### Search among films that contain tellurium for a target surface energy

Sought is the crystal among 11 films that contain tellurium with a surface energy of 0.347 J/m², within 0.040 J/m². The surface energy is calculated one candidate at a time with PET-OMat-S in UPET. Values of mean nearest-neighbour distance already calculated for the candidates are collected in the following table.

| candidate | crystal structure | film | mean nearest-neighbour distance (Å) |
|---|---|---|---|
| VCr2Te4(001) | C2/m | 18.4 Å | 2.6923 |
| AlCuTe2(110) | I-42d | 10.8 Å | 2.5765 |
| GeTe(001) | P4/nmm | 13.3 Å | 2.8116 |
| Fe2TeO6(001) | P4_2/mnm | 9.0 Å | 1.9409 |
| Cd3TeSe2(11-20) | P3m1 | 6.7 Å | 2.6704 |
| Sn5Te4Se(11-20) | R-3m | 8.8 Å | 2.9447 |
| TiRuTe(110) | half-Heusler | 6.4 Å | 2.5654 |
| MnTe2(001) | Fd-3m | 5.5 Å | 2.6122 |
| Mg2BeCd2Te5(11-20) | R3m | 4.5 Å | 2.6514 |
| Mg2Zn2HgTe5(11-20) | R3m | 9.0 Å | 2.7021 |
| NiTe(10-10) | NiAs type | 3.4 Å | 2.6028 |

Earlier results for films that contain tellurium show that those with a larger mean nearest-neighbour distance mostly have a lower surface energy. This is used to guide the choice of candidates. First, Mg2BeCd2Te5(11-20) is calculated. Its surface energy is 0.172 J/m². The result is too low. TiRuTe(110), whose mean nearest-neighbour distance is smaller at 2.5654 Å, follows and gives 1.233 J/m². A straight line through the last two results puts the target at a mean nearest-neighbour distance of about 2.6372 Å. MnTe2(001) comes nearest among those left (2.6122 Å) and gives 0.285 J/m². Too low. A smaller mean nearest-neighbour distance is chosen next, that of AlCuTe2(110) (2.5765 Å), which yields 0.324 J/m². With four runs made in total, this crystal is identified as the one sought.